The task: find the strain along [100] under uniaxial stress at which the density of Ba2ZrTaO6 (P4/mmm) comes to 7.244 g/cm³, within 0.008 g/cm³. The runs use PBE in Quantum ESPRESSO. Each run must use one of the listed settings. These are -2, -1, 0, +1 and +2 %.

Run one is at 0 %. It yields 7.323 g/cm³. Here the result is too high. It is known that stretching a crystal usually lowers its density. Following this, we try +2 %. It yields 7.242 g/cm³. Close enough. The target of 7.244 g/cm³ is reached, and the search ends after two runs.